Among 13 crystals with the half-Heusler structure, I looked for one with a minimum optical phonon frequency of 200.47 cm⁻¹ (within 4.00 cm⁻¹), calculating the candidates one after another with HSE06 in VASP. For each candidate, the volume per atom is known from previous calculations and is shown below.

```
candidate  volume per atom (Å³)
ZrPdSn                     21.2
NbRuBi                     20.2
NbRuAs                     17.1
HfIrSb                     20.5
MgInSb                     29.4
TaIrSn                     19.6
TaIrGe                     17.7
NbRuP                      16.1
MgAuSb                     22.5
TiIrSb                     19.0
TiPdSn                     19.3
HfPdSn                     20.9
TaIrSi                     17.1
```

The choice of candidates is guided by earlier results for crystals with the half-Heusler structure, in which a larger volume per atom has mostly gone together with a lower minimum optical phonon frequency.

First up is MgAuSb, with a result of 119.00 cm⁻¹. The result is too low, so a crystal whose volume per atom is smaller comes next. That is NbRuP (16.1 Å³), which gives 254.15 cm⁻¹. A linear estimate from the last two results points to a volume per atom of roughly 18.6 Å³. The nearest remaining crystal is TiIrSb (19.0 Å³), and its result is 199.71 cm⁻¹. That matches the target of 200.47 cm⁻¹, and the search ends after three runs.